The aim is to identify which of 11 crystals that contain oxygen has a density of 6.9 g/cm³, within 0.2 g/cm³. The density is calculated for one candidate at a time, using MS2 in VASP. The following table lists the candidates and their known mean atomic mass.

| candidate | mean atomic mass (u) |
|---|---|
| WSnO5 (Cc) | 54.6 |
| SiO2 (P6_222) | 20.0 |
| LaLuO3 (R-3c) | 72.4 |
| Sc2O3 (R-3c) | 27.6 |
| TiO (P-62m) | 31.9 |
| SnO2 (fluorite) | 50.2 |
| BaBiO3 (C2/m) | 78.9 |
| BaCrO3 (cubic perovskite) | 47.5 |
| Ba2LaTaO6 (Pmm2) | 69.1 |
| SnO2 (P4_2/mnm) | 50.2 |
| PbSb2O6 (P-31m) | 60.7 |

Earlier results for crystals that contain oxygen show that those with a higher mean atomic mass mostly have a higher density. This relation is used to guide the choice of candidates.

The first candidate is Sc2O3, whose density comes out as 3.9 g/cm³. Being below the target, this result points to a crystal with a higher mean atomic mass. PbSb2O6, whose mean atomic mass is 60.7 u, gives 6.9 g/cm³. This crystal is therefore the one sought, and the search ends after two runs.